At which thickness of a film with (110) faces does CdTe (zinc blende) reach an electron affinity of 3.69 eV, to within 0.02 eV? This is settled by LAK calculations run in VASP. No relaxation was part of these runs. The structures had already been relaxed with PBE. Runs can be done at 4.7, 7, 9.3 and 11.7 Å only.

A first run is made at 11.7 Å and gives 3.76 eV. With the starting run at the edge of the range and its value too high, all remaining candidates lie on one side. Result for 9.3 Å: 3.69 eV. This meets the tolerance. Search finished.